# Si2Ge (P-3m1): finding the biaxial strain in the (0001) plane that gives a chosen band gap

Which biaxial strain in the (0001) plane puts the band gap of Si2Ge (P-3m1) at 0.42 eV, within 0.01 eV? Calculations with PBEsol in Quantum ESPRESSO settle it. Runs are only available at 0, +1.2, +2.4 and +3.6 %.

First run at 0 %, result 0.45 eV.
The value from the first run, at the edge of the available settings, is too high. That leaves one direction only, and +2.4 % gives 0.35 eV.
A straight line through the last two runs reaches the target at about +0.7 %. The nearest available setting is +1.2 %, which gives 0.42 eV.
Close enough to 0.42 eV, so that ends the search after three runs.